A target longitudinal speed of sound among crystals of two elements

Let's search 10 crystals of two elements for one whose longitudinal speed of sound comes to 10.1 km/s, within 0.1 km/s, calculating one candidate at a time with optB88-vdW in SIESTA 5.4.2.

Already known for each candidate is its mean atomic mass, shown below.

```
candidate    structure  mean atomic mass (u)
AlSb       zinc blende                  74.4
CdSe       zinc blende                  95.7
SrF2          fluorite                  41.9
LaCd         CsCl type                 125.7
LaIn         CsCl type                 126.9
InF3              R-3c                  43.0
TaTe4           P4/mcc                 138.3
LaS          rock salt                  85.5
ZnO          rock salt                  40.7
TiN          rock salt                  30.9
```

So for crystals of two elements, earlier results say the mean atomic mass and the longitudinal speed of sound mostly move in opposite directions. A higher mean atomic mass tends to mean a lower longitudinal speed of sound, and we pick on that basis.

Our first calculation is for LaCd, which comes to 3.3 km/s.

Below the target. Next is TiN, whose mean atomic mass is lower at 30.9 u, giving 10.1 km/s.

Here we have it: this crystal is the one we wanted.